Using MACE-MPA-0+D3(BJ) in MACE, the transverse speed of sound was calculated for one candidate at a time, to find which of 15 crystals that contain carbon reaches 1.70 km/s, within 0.10 km/s. Below are the candidates with their mean atomic mass, a property known in advance.

| candidate | structure | mean atomic mass (u) |
|---|---|---|
| GeC3O8 | C2 | 19.72 |
| La4C4S3O | Cm | 59.66 |
| La4C4SO3 | Cm | 56.98 |
| Si2SnCO8 | C2 | 26.24 |
| ZnSe3C | R-3c | 62.86 |
| Al2AsCNO | R-3m | 28.48 |
| YAl2CNO | R-3m | 30.81 |
| GeC2O6 | C2 | 21.41 |
| NbInC2 | P6_3mc | 57.94 |
| SnCO4 | I-4 | 32.45 |
| Pb2CO6 | C2 | 58.04 |
| ZnCS3 | R-3c | 34.71 |
| Si2CO6 | C2 | 18.24 |
| AlSiCN | P3m1 | 20.27 |
| YAlCO | P6_3mc | 35.97 |

Within crystals that contain carbon, the mean atomic mass and the transverse speed of sound have mostly moved in opposite directions in earlier results: a higher mean atomic mass, a lower transverse speed of sound. That helps decide where to look.

The search begins with ZnCS3, which gives 2.59 km/s. The result lies above the target. We therefore moved to a higher mean atomic mass and tried YAlCO (35.97 u), which gives 4.57 km/s. The result for YAlCO moved away from the target, against the rule of thumb, so the mean atomic mass is not all that matters. The search continues. Since the value is too high, the next candidate should have a higher mean atomic mass. That is La4C4S3O, at 59.66 u, and it yields 2.07 km/s. That is too high, so a crystal with a higher mean atomic mass comes next: ZnSe3C, with a mean atomic mass of 62.86 u. It gives 1.75 km/s. That matches the target of 1.70 km/s, and the search ends with this crystal.